Search over pressure for a target density in PdPt5Ge3 (Amm2)

For PdPt5Ge3 (Amm2) we set out to find the pressure at which its density reaches 16.330 g/cm³, within 0.060 g/cm³, by calculation with PET-MAD-S 1.6 in UPET. The calculations could only be carried out at 0, 4, 8 and 12 GPa, so the answer has to be read from these settings.

A first run at 0 GPa yielded 15.376 g/cm³.

Since pressure raises the density, and the value found so far was too low, the search shifted to 4 GPa, where the result was 15.818 g/cm³.

A linear estimate from the latest two points places the target at roughly 8.6 GPa, and the run at the nearest setting, 8 GPa, returned 16.143 g/cm³.

The last two runs, joined by a straight line, point to about 10.3 GPa. At 12 GPa, the nearest setting we could use, the calculation gave 16.435 g/cm³.

The settings 8 GPa and 12 GPa are neighbours, and the target of 16.330 g/cm³ lies between their results, yet both miss it by more than the tolerance allows. The closest result came from 12 GPa, at 16.435 g/cm³, and a linear interpolation suggests the target would be reached at about 10.6 GPa.